Which of 15 crystals that contain cadmium has a formation energy of −2.151 eV/atom, within 0.070 eV/atom? The formation energy is calculated with SevenNet-0 in SevenNet, one candidate at a time.

From earlier calculations, each candidate has a known volume per atom:

```
candidate     structure  volume per atom (Å³)
HfCdN2             P3m1                 13.81
AlGaIn2Cd2O8       C2/m                 12.89
CaZn6CdS8         P-42m                 22.20
ZnCd2TeSeS       Pmn2_1                 28.43
LiY3Cd2Pd2         R-3m                 24.05
Cd2SeS               Cc                 28.06
Cd8Te3Se3S2        Pmm2                 26.98
ZnCdSnO4           Imma                 13.39
ZnCdTeSe            R3m                 29.68
LiCd5O3F5           R3m                 15.68
Cd4TeSeS2          Amm2                 29.53
CdZnS2            P-4m2                 23.10
Mg2ZnCd2Te5         R3m                 34.19
CdSi2GeO7            C2                 11.26
ZrHfCd2O6         Fm-3m                 14.04
```

The choice is guided by earlier results for crystals that contain cadmium: where the volume per atom is larger, the formation energy is mostly higher too. For CaZn6CdS8, the first candidate, the formation energy is −0.889 eV/atom. Too high. Turning to a smaller volume per atom, the next candidate is CdSi2GeO7 (11.26 Å³), which gives −2.155 eV/atom. That matches the target of −2.151 eV/atom, so this is the crystal the search was looking for. Total: two runs.